Out of 13 crystals of space group C2/m, we want the one with a density of 6.18 g/cm³, within 0.30 g/cm³. Calculations use rSCAN in VASP and treat one candidate at a time.

The following table gives the known mean atomic mass of each candidate.

```
candidate	mean atomic mass (u)
Pb2SeS	131.36
Li3AlGa2O6	23.60
LaSc6InN8	39.72
YSc6InN8	36.59
Hf7NbN8	90.90
Zr7NbN8	52.72
ScInO3	41.55
TiTaSi4	56.86
Ti7NbN8	33.75
GaInO3	46.51
AlGaAg2O4	47.06
W2As3	118.49
Li5TaO5	26.88
```

Previous results for crystals of space group C2/m indicate that the density is mostly higher when the mean atomic mass is higher. That helps us choose among the candidates. The first calculation, for Li5TaO5, gives 4.62 g/cm³. The result is below target, so AlGaAg2O4, with a higher mean atomic mass of 47.06 u, is next. It gives 7.19 g/cm³. A straight line through the last two results puts the target at a mean atomic mass of about 39.13 u. Of the crystals left, LaSc6InN8 comes nearest (39.72 u), and it gives 5.26 g/cm³. Fitting a straight line to the last two results points to a mean atomic mass of about 43.22 u. The nearest candidate left is ScInO3 with 41.55 u, and we find 5.45 g/cm³. As the value falls short of the target, the next candidate is chosen with a higher mean atomic mass. This is GaInO3 (46.51 u), which yields 6.69 g/cm³. At this point the search has to stop. We were aiming for 6.18 g/cm³, and the rule we followed, together with what the calculations gave, narrows the mean atomic mass to between 41.55 u and 46.51 u. No untried candidate sits in that interval. Of all five runs, the one for GaInO3 came nearest, at 6.69 g/cm³.